## The band gap across crystals of space group P2_1 and the crystal closest to a target

We search 14 crystals of space group P2_1 for a band gap of 2.67 eV, within 0.10 eV, calculating one candidate after another with PBEsol in GPAW. For all candidates the mean atomic mass is known in advance:

```
candidate   mean atomic mass (u)
ZrTiO4                     33.85
Na3AsSe2S2                 45.74
Pt2BiP3                   115.34
CoIrSi2                    76.83
Ge5Sn                      80.31
Pd2TeSe3                   96.23
PdMoGe2                    86.91
Na5InSe2S2                 45.18
TiNbNO3                    33.80
In4Se3S                    91.03
SiGeAs2O                   53.31
Co4Si3Ge                   49.08
AlPO4                      20.33
Pd2TeSeS2                  80.59
```

We can use what is known for crystals of space group P2_1. In earlier results, those with a higher mean atomic mass mostly had a smaller band gap, so that is how we pick. For Na3AsSe2S2, the first candidate, the band gap is 0.75 eV. Too low. We move to a lower mean atomic mass and take AlPO4, with 20.33 u, which gives 5.56 eV. A straight line through the last two results puts the target at a mean atomic mass of about 35.60 u. The nearest remaining candidate is ZrTiO4, at 33.85 u, and it gives 2.60 eV. The search stops with this crystal, since it is the one we were looking for.